Searching sulfur-doped crystals for a target maximum gap near the Fermi level

Which of 15 sulfur-doped crystals has a maximum gap near the Fermi level of 1.72 eV, within 0.10 eV? We calculate the maximum gap near the Fermi level for one candidate at a time with PBEsol in VASP. For each candidate the change in volume per atom is already known from previous calculations, as shown below.

```
candidate	crystal structure	defect	change in volume (%)
Ca6As2Br3Cl3	P-4m2	S-doped, cell of 28 atoms	-0.3
AlGa2AsP2	P3m1	S-doped, cell of 24 atoms	0.7
Y2GaN3	P3m1	S-doped, cell of 24 atoms	3.6
Ca4Te3Se	Pm-3m	S-doped, cell of 32 atoms	-0.5
Li3TaO4	C2/c	S-doped, cell of 32 atoms	6.0
HfTi3O8	C222	S-doped, cell of 36 atoms	1.9
LiF	rock salt	S-doped, cell of 32 atoms	8.7
Mg3SbAs	Pm	S-doped, cell of 30 atoms	-0.5
Na2HCl	R-3m	S-doped, −0.8% biaxial strain in the (0001) plane, cell of 28 atoms	0.8
ZrCdN2	R-3m	S-doped, cell of 28 atoms	4.1
Al2GaAs2P	P3m1	S-doped, cell of 24 atoms	-1.3
K2Mg2SbAs	C2/c	S-doped, cell of 24 atoms	1.1
AlInAsP	R3m	S-doped, +3% biaxial strain in the (0001) plane, cell of 28 atoms	0.0
Al4In4AsP7	P2	S-doped, cell of 32 atoms	0.3
Mg3MoN4	Pmn2_1	S-doped, cell of 32 atoms	3.8
```

The search is guided by earlier results for sulfur-doped crystals: where the change in volume per atom is larger, the maximum gap near the Fermi level is mostly larger too. First we calculate S-doped Li3TaO4: the maximum gap near the Fermi level is 3.03 eV. Since the value is above the target, the next choice is S-doped Y2GaN3, whose change in volume per atom is smaller at 3.6 %. The result is 0.47 eV. The last two results, joined by a straight line, point to a change in volume per atom near 4.8 %. Running S-doped ZrCdN2, whose change in volume per atom of 4.1 % is the nearest among those left, gives 1.76 eV. The result matches the target of 1.72 eV, so this is the crystal sought. The search ends after three runs.